The task is to find, among 12 crystals that contain germanium, one with a band gap of 3.62 eV within 0.10 eV. The band gap is calculated with PBE+D3(BJ) in VASP, candidate by candidate. The crystal structures were relaxed beforehand with PBE.

The mean atomic mass of each candidate is already known:

```
candidate   structure  mean atomic mass (u)
Si3Ge3N8           Pm                    30
SnGeSiC          P3m1                    58
SrCaGe           Pnma                    67
GeSnO4           Cmmm                    43
SiGePb2C4       P-42m                    70
GeSnS4           Cmmm                    53
GePbC2          P-4m2                    76
Zn4SiGe3N8         P1                    39
GeSn5N8            Pm                    56
GaAuGeSe4         I-4                    94
Li2GeO3        Cmc2_1                    22
Si2GeO6          C222                    25
```

In earlier results for crystals that contain germanium, the band gap is mostly smaller where the mean atomic mass is higher. This is used to pick candidates. We start with SiGePb2C4. Its band gap comes out as 0.73 eV. Since the value is too low, we pick Si3Ge3N8, whose mean atomic mass is lower at 30 u. The result is 2.95 eV. The value falls short, so we choose a lower mean atomic mass. Li2GeO3, with 22 u, gives 3.60 eV. This is the crystal that was looked for, and the search ends.